The question is which of 10 crystals that contain copper comes within 5 GPa of a bulk modulus of 174 GPa. Calculations with PET-OMAD-S in UPET check one candidate at a time.

Earlier calculations supply the formation energies listed here for all candidates.

| candidate | structure | formation energy (eV/atom) |
|---|---|---|
| CuAu3Sn2Sb2 | P2 | -0.097 |
| SrMgCuSb2 | P3m1 | -0.463 |
| SrCuPdGe2 | I-4m2 | -0.566 |
| GaCuSe2 | I-42d | -0.455 |
| MgZn2Cu | P4/mmm | -0.083 |
| Cu2AgRu | P3m1 | 0.286 |
| InCuAgSn | Pm | 0.057 |
| CuRu | WC type | 0.317 |
| Cu6AuPd | Fm-3m | -0.077 |
| CuAg3Br4 | Pm-3m | -0.286 |

For crystals that contain copper, earlier results link a higher formation energy to a higher bulk modulus in most cases. The search uses this to pick candidates. The first calculation treats GaCuSe2 and yields 67 GPa. That is too low, so the next candidate has a higher formation energy: InCuAgSn, at 0.057 eV/atom. It gives 68 GPa. The result stays under the target. The next candidate, CuRu, has a higher formation energy (0.317 eV/atom) and gives 226 GPa. The last two results, joined by a straight line, call for a formation energy near 0.231 eV/atom. Among the candidates left, Cu2AgRu at 0.286 eV/atom comes nearest and gives 174 GPa. This is the crystal sought. The search takes four runs in all.